**Finding the biaxial strain in the (11-20) plane at which LaLuO3 (P3m1) reaches a target volume per atom**

For LaLuO3 (P3m1), which biaxial strain in the (11-20) plane brings the volume per atom to 14.075 Å³, within 0.020 Å³? We calculate it with PBEsol, using VASP 6.6.1. Only -1.6, -0.8, 0, +0.8 and +1.6 % are possible settings for a run here.

At -0.8 % the result is 14.181 Å³. The value so far is too high. Since stretching a crystal usually gives it more volume, the next setting to try is -1.6 %, and it gives 14.074 Å³. That lands within the tolerance around the target 14.075 Å³, and we stop. Exactly 14.075 Å³ lies, by interpolation, at about -1.593 %.